Which biaxial strain in the (001) plane gives Sc2GeTe2Se2 (I-4m2) a minimum direct gap of 0.42 eV, to within 0.01 eV? This is determined by calculations with PBE in VASP 6.6.1. The choice of setting is restricted to -3.6, -2.4, -1.2 and 0 %.

The search begins at 0 %, which gives 0.51 eV.

Too high at the extreme setting, so the next run moves inward. At -1.2 % the result is 0.47 eV.

The last two results, joined by a straight line, reach the target at about -2.7 %. At -2.4 %, the nearest available setting, the result is 0.42 eV.

That meets the target of 0.42 eV. Search complete.